I wanted to find the strain along [010] under uniaxial stress at which TiAl2CoNi2 (Amm2) has a density of states near the Fermi level of 0.652 states/eV per atom (tolerance 0.004 states/eV per atom), so I ran VASP with r2SCAN at several settings. The settings available to me are -1.6, -0.8, 0, +0.8 and +1.6 %, and nothing in between.

At 0 %, the first result was 0.595 states/eV per atom.

This was too low. To see which way the value moves, I ran -1.6 % as well and got 0.560 states/eV per atom.

This made things worse, so I went the other way, to +0.8 %, and found 0.620 states/eV per atom.

From a linear estimate based on the last two results, the target should lie near +2.08 %. I ran the closest available setting, +1.6 %, and got 0.650 states/eV per atom.

That falls within the tolerance, so I did not need further runs. It took four runs in all.

Below are all the runs I just described, in the order I made them.

| strain (%) | DOS within 0.2 eV of the Fermi level (states/eV per atom) |
|---|---|
| 0 | 0.595 |
| -1.6 | 0.560 |
| 0.8 | 0.620 |
| 1.6 | 0.650 |